The aim was to find, among 9 films that contain titanium, one whose density of states near the Fermi level is 0.316 states/eV per atom to within 0.020 states/eV per atom. I used PBE in GPAW and calculated one candidate at a time.

For each candidate, the mean nearest-neighbour distance is already known from earlier calculations. I collect these values in the following table.

```
candidate       crystal structure    film  mean nearest-neighbour distance (Å)
TiSi2(001)                   Cmcm   3.6 Å                                2.457
Ti2CN(110)                 P4/mmm   6.4 Å                                2.097
TiNbAl4(010)                 Amm2   3.9 Å                                2.694
TiTaNbC3(010)                Imm2   8.9 Å                                2.132
TiPtSiGe(010)              Pmc2_1   6.5 Å                                2.485
TiFe2Mo(110)               P4/mmm   6.3 Å                                2.501
TiVSi4(010)                P2_1/m   7.1 Å                                2.452
TiAg(100)                  P4/nmm  10.2 Å                                2.798
TiInAs2(11-20)               P3m1   4.2 Å                                2.684
```

Among films that contain titanium, earlier results show that those with a larger mean nearest-neighbour distance mostly have a higher density of states near the Fermi level. I used this to guide the choice.

A first run for TiAg(100) gives 0.825 states/eV per atom.

That is too high, so I turned next to a crystal with a smaller mean nearest-neighbour distance: TiSi2(001), whose mean nearest-neighbour distance is 2.457 Å. It gives 0.750 states/eV per atom.

Since the result is too high, the next candidate has a smaller mean nearest-neighbour distance. I chose Ti2CN(110) (2.097 Å), which gives 0.319 states/eV per atom.

I therefore take this crystal as the answer to the search, after three runs in total.